## Finding a crystal with a chosen isotopically pure lattice thermal conductivity at 300 K among crystals of space group I-42m

Among 14 crystals of space group I-42m, one with an isotopically pure lattice thermal conductivity at 300 K of 37.80 W/(m K) (tolerance 2.00 W/(m K)) is sought. Candidates are calculated one after the other with PBEsol in VASP 6.6.1. Previous calculations have established the transverse speed of sound of each candidate. These values are collected here.

| candidate | transverse speed of sound (km/s) |
|---|---|
| Cu2HgGeTe4 | 1.771 |
| InCd2AgSe4 | 1.612 |
| Si7C | 5.414 |
| Zr3HfO8 | 3.226 |
| Al3InP4 | 3.692 |
| Al4SbAs3 | 3.057 |
| Zn2AlCuS4 | 3.011 |
| AlGa2InP4 | 3.378 |
| CdAg2SnTe4 | 1.480 |
| Ga3InP4 | 3.264 |
| Al3GaSb4 | 2.541 |
| AlGa2InAs4 | 2.718 |
| TlAgHg2Te4 | 1.344 |
| CdAg2SiTe4 | 1.605 |

In earlier results for crystals of space group I-42m, crystals with a higher transverse speed of sound were mostly found to have a higher isotopically pure lattice thermal conductivity at 300 K. This is taken into account when selecting the next candidate. For Si7C, the first crystal calculated, the result is 77.04 W/(m K). To bring the value down, we go to a lower transverse speed of sound. The candidate AlGa2InP4, at 3.378 km/s, gives 36.55 W/(m K). Since this is within the tolerance of the target, no further crystals need to be examined.